**Minimum direct gap of Sc2TeSe2 (R3m) as a function of biaxial strain in the (0001) plane**

Target: a minimum direct gap of 1.239 eV for Sc2TeSe2 (R3m), within 0.007 eV. Setting varied: biaxial strain in the (0001) plane. Method: SCAN in VASP 6.6.1. The crystal structures were relaxed with PBE+D3(BJ) before these calculations. Values are available at -1.5, -1, -0.5 and 0 %. Other settings have no entries.

We start at 0 %. This gives 1.264 eV.

The first run used a setting at one end of the range. Its result was too high. Only settings on one side are left. The next run uses -0.5 % and gives 1.241 eV.

The result is within the tolerance, so no further run is needed.